This search looks for the pressure that brings the band gap of AlB3N4 (Imm2) to 2.20 eV, to within 0.04 eV, using r2SCAN+D4 calculations in VASP. Before these calculations, all structures had been relaxed with PBE+D3(BJ). The set of permitted settings is limited to 0, 2, 4, 6 and 8 GPa.

The initial run is made at 0 GPa and gives 2.85 eV.

With the first run at an end of the range and its value too high, only one direction is left to explore. The workflow continues with 2 GPa: 2.58 eV.

The linear estimate from the last two runs is about 4.8 GPa. The run at 4 GPa, the closest available setting, gives 2.38 eV.

Drawing a straight line through the last two results puts the target near 5.8 GPa. The next run uses 6 GPa and gives 2.21 eV.

The result matches the target 2.20 eV within the tolerance, so no further runs are needed.